Which of these 13 crystals that contain carbon has a Young's modulus of 413.0 GPa, within 10.0 GPa? We find out by calculating one candidate after another with PET-OMat-S in UPET 0.3.1.

For every candidate, the formation energy is available from earlier calculations. They are listed below.

```
candidate,structure,formation energy (eV/atom)
Hf2WMo2C5,R-3m,-0.3280
Ta3NiC4,Immm,-0.1763
Hf3Al2W3C4,P3m1,-0.4894
Ta6CN2,C2/m,-0.7871
Ta3VCr2C6,P3,0.0448
TaVCN,P-6,-0.5832
Zr2Nb3C2N3,R3m,-1.1212
TiNbCN,I-4m2,-1.0619
ScTiInC,P-6m2,-0.6328
CaGa2C2,P2/m,0.4851
SiGe6C3,Cm,0.4231
TaSi2C3,I-4m2,0.0295
Si2SnC5,P3m1,0.8072
```

Among crystals that contain carbon, a higher formation energy has mostly gone with a lower Young's modulus in earlier results, so the search uses that.

The first crystal calculated is Hf3Al2W3C4. Result: 290.7 GPa.

The value falls short. A lower formation energy should help, so TiNbCN, at -1.0619 eV/atom. It gives 414.6 GPa.

That settles it. This crystal is the one looked for.